Finding the strain along [100] under uniaxial stress that gives BiSb3Te3S3 (R3m) the wanted mean nearest-neighbour distance

The question was which strain along [100] under uniaxial stress brings the mean nearest-neighbour distance of BiSb3Te3S3 (R3m) to 2.8283 Å, give or take 0.0020 Å. I answered it with PBE+D3(BJ) runs in the unnamed code. Keep in mind that the settings are limited to -3, -2, -1 and 0 %.

I began with a run at 0 %. It came out at 2.8507 Å. The value so far is too high. We know that stretching a crystal usually moves its atoms apart. So I tried −2 % next. It gives 2.8282 Å. This lies within the tolerance of the target. The search took two runs. Interpolating between runs, exactly 2.8283 Å would be reached at about −1.99 %.